A screen of crystals with the fluorite structure for a given volume per atom

Here we have 11 crystals with the fluorite structure. We want one whose volume per atom is 11.88 Å³, give or take 0.90 Å³. The runs use PBE in VASP 6.6.1, one candidate at a time.

The mean atomic mass is already known for every candidate. The table lists it.

| candidate | mean atomic mass (u) |
|---|---|
| TiOs2 | 142.78 |
| PbSe2 | 121.71 |
| PbTe2 | 154.13 |
| InSb2 | 119.45 |
| GaIr2 | 151.39 |
| MgI2 | 92.70 |
| TiHg2 | 149.68 |
| PbS2 | 90.44 |
| ZrH2 | 31.08 |
| MgB2 | 15.31 |
| HfC2 | 67.50 |

Earlier results hold a useful hint for crystals with the fluorite structure. Those with a higher mean atomic mass tend to have a larger volume per atom. So the mean atomic mass guides the search. First we calculate InSb2. Its volume per atom is 31.68 Å³. Too high. We need a lower mean atomic mass, so we take MgB2 (15.31 u). It gives 12.35 Å³. With this crystal the search is complete.